Finding the strain along [100] under uniaxial stress at which Na2SO4 (Fddd) reaches a wanted band gap

We look for the strain along [100] under uniaxial stress at which Na2SO4 (Fddd) has a band gap of 5.363 eV (to within 0.006 eV), using WC in SIESTA. All structures had been relaxed with LDA before these calculations. Runs can be performed at 0, +1, +2 and +3 %, but not at any intermediate setting.

Starting at +2 %, we obtain 5.403 eV. The value is above the target. A second run at 0 % is needed to find the direction, and gives 5.476 eV.

A linear estimate from the last two results points to about +3.1 %, so we run at +3 % and obtain 5.366 eV. That result meets the target of 5.363 eV within the tolerance, and we stop after three runs.